This page records a search for the pressure that brings the density of AlGaO3 (R-3) to 5.327 g/cm³ (tolerance 0.005 g/cm³), using PBEsol as implemented in VASP. Runs can be carried out at 0, 1.5, 3 and 4.5 GPa and at no other settings.

The value obtained at 0 GPa, the starting point, is 5.258 g/cm³. So far the value is too low. It is known that pressure raises the density. The search therefore continues with 1.5 GPa, and the result is 5.292 g/cm³. From a linear estimate based on the last two runs, about 3.0 GPa is expected to give the target. The calculation is therefore run at 3 GPa and returns 5.325 g/cm³. As this lies within the tolerance around the target value, 5.327 g/cm³, the search stops here after three runs.

The following table gives all runs described above, in the order in which they were made.

```
pressure (GPa)  density (g/cm³)
0                         5.258
1.5                       5.292
3                         5.325
```